The search concerns 11 crystals that contain boron, of which one with a density of 10.0 g/cm³ (within 0.2 g/cm³) is wanted. Each density is calculated separately with PBE in VASP.

Values of the mean atomic mass are known for all candidates and are summarised below.

```
candidate	structure	mean atomic mass (u)
AlB2Sb3	C2/m	68.98
Ga3BAs4	I-42m	64.96
BAs2	Pmmm	53.55
Mn3B4	R-3m	29.72
Pd4B	Pmm2	87.30
SrPd2B3	Cmmm	55.48
W2B5	F-43m	60.25
Al2BAs2	P-3m1	42.92
Ru3B2	P-3m1	64.97
B3As	P4/mmm	26.84
MgB2	P6_3/mmc	15.31
```

The choice is guided by earlier results for crystals that contain boron, in which those with a higher mean atomic mass mostly have a higher density.

A density of 5.6 g/cm³ is obtained for the first candidate, AlB2Sb3. The result falls short of the target, and a candidate with a higher mean atomic mass is therefore chosen, namely Pd4B (87.30 u). It yields 9.9 g/cm³. With this result, the search is concluded. This crystal meets the target.